## Finding the biaxial strain in the (010) plane that gives Lu2CoRu5B4 (Cmmm) the wanted mean nearest-neighbour distance

For Lu2CoRu5B4 (Cmmm), we want the biaxial strain in the (010) plane at which its mean nearest-neighbour distance equals 2.2867 Å within 0.0020 Å. Runs with AM05 in SIESTA settle this. The settings available for the runs were -1, 0, +1 and +2 %, and no others.

At 0 %, the first calculation gives 2.2669 Å. The value so far is too low. Since stretching a crystal usually moves its atoms apart, the next setting should lie on the side that corrects this, so we try +2 %, which gives 2.2865 Å. With this result inside the tolerance, we can stop the search.